The task is to find the thickness of a film with (11-20) faces at which the minimum direct gap of NaBiS2 (R-3m) reaches 2.042 eV, within 0.040 eV. Calculations with PBE+D3(BJ) in SIESTA answer this. Before these calculations, all structures were relaxed with r2SCAN. Calculations are available only at 4.1, 8.1, 12.2 and 16.3 Å.

Run 1 is at 12.2 Å and gives 1.752 eV. The value so far is below the target. The direction of change is not yet known. A second run at 16.3 Å gives 1.626 eV. The last change increased the distance to the target. The search switches to 8.1 Å. The result is 2.057 eV. The result matches the target of 2.042 eV within the tolerance. No further run is needed.